At which biaxial strain in the (0001) plane does Ti12Si4BC (P-62m) attain a density of 4.59 g/cm³, to within 0.01 g/cm³? This was determined from SevenNet-l3i5 calculations performed with SevenNet 0.13.0. Calculations are available only at the following settings: -1.6, -0.8, 0, +0.8 and +1.6 %.

We began at 0 %, which yields 4.52 g/cm³.

It is known that stretching a crystal usually lowers its density. As the value so far was too low, the search moved to -0.8 %, where the result was 4.55 g/cm³.

From a linear estimate based on the last two runs, the target should be reached near -1.87 %. The run at -1.6 %, the nearest available setting, gives 4.59 g/cm³.

With 4.59 g/cm³ at -1.6 %, the target of 4.59 g/cm³ is reached after three runs.

All of the calculations discussed in this section are listed below in the order of execution.

```
strain (%)  density (g/cm³)
0                      4.52
-0.8                   4.55
-1.6                   4.59
```